This search covers 9 crystals that contain indium. The goal is a formation energy of -1.487 eV/atom, within 0.060 eV/atom. Each candidate is calculated in turn with SevenNet-0 in SevenNet. Each candidate has a known volume per atom from previous calculations. The table shows these values.

| candidate | structure | volume per atom (Å³) |
|---|---|---|
| In3Ni2 | P-3m1 | 18.12 |
| LaIn2BiO6 | Pmn2_1 | 14.37 |
| MgIn2O4 | I4/mmm | 12.19 |
| KIn2AgSe2 | P-3m1 | 27.32 |
| Al3In3Sb2As3P | P31m | 28.03 |
| In2GeSnO6 | R3 | 13.34 |
| Sc6AlInN8 | C2/m | 11.31 |
| InNiAu | P3m1 | 16.72 |
| In4AsP3 | R-3m | 21.71 |

Earlier results for crystals that contain indium show a trend. Those with a larger volume per atom mostly have a higher formation energy. This trend guides the choice of candidates.

Candidate one is In4AsP3. Its calculated formation energy is -0.053 eV/atom.

This lies above the target. Next is Sc6AlInN8, whose volume per atom is smaller, at 11.31 Å³. Its result is -1.570 eV/atom.

A linear estimate from the last two results points to a volume per atom near 11.88 Å³. The closest remaining candidate is MgIn2O4 (12.19 Å³). Its result is -1.489 eV/atom.

This crystal meets the target. No further candidates were checked.